# Finding the share of S replaced by Se that gives Li2S (antifluorite) a chosen volume per atom

Using PET-OMAD-S in UPET, we look for the share of S replaced by Se at which Li2S (antifluorite) has a volume per atom of 16.85 Å³, give or take 0.10 Å³. The available settings are 0, 25, 50, 75 and 100 %. Calculations at any other setting cannot be requested.

The search begins with a run at 0 %, which gives 15.05 Å³. With the first result too low and the first setting already at the edge of the range, there is only one direction left to search. Running 25 % next gives 15.65 Å³.

A linear estimate based on the last two runs points to about 75 %. At 75 %, the closest setting available, we obtain 16.87 Å³. This meets the target within the tolerance, and the search is complete after three runs.